This protocol describes a search for the share of Be replaced by Hf at which the density of Be (hcp) equals 11.576 g/cm³ within 0.400 g/cm³. All runs use PET-OMAD-S in UPET. For this question, only the settings 0, 12.5, 50, 75 and 100 % are open to us in the runs.

At 75 %, the first calculation gives 12.307 g/cm³.

That is too high. With one run we cannot tell which way to go, so a second run is made at 100 %. It gives 13.649 g/cm³.

A straight line through the two latest points gives about 61 %. We run the nearest available setting, 50 %, and get 10.522 g/cm³.

Between 50 % and 75 % there is no further setting to try. Their results bracket the target of 11.576 g/cm³, but neither lies within the tolerance, so the search stops here. We report 75 % as the closest, with 12.307 g/cm³, and note that a linear interpolation places the target at about 65 %.